## Which biaxial strain in the (0001) plane gives ZrHf4N5 (R-3m) the volume per atom we want?

I want the volume per atom of ZrHf4N5 (R-3m) to come to 11.587 Å³, within 0.010 Å³, and I search for the biaxial strain in the (0001) plane that achieves this with PBE calculations in CP2K. You can choose among -1.5, -1, -0.5 and 0 %, since these are the settings at which runs can be done.

I begin with 0 %, which yields 11.727 Å³. With the value too high, I look at what we know: stretching a crystal usually gives it more volume. This points me to -0.5 %, and that run gives 11.660 Å³. By a straight line through the two most recent points, the target lies at about -1.04 %. At -1 %, the closest setting I can use, I get 11.592 Å³. Close enough: the search finishes here, after three runs in total.

All runs from this section appear in the table below, in the same order as I made them.

```
strain (%)  volume per atom (Å³)
0                         11.727
-0.5                      11.660
-1                        11.592
```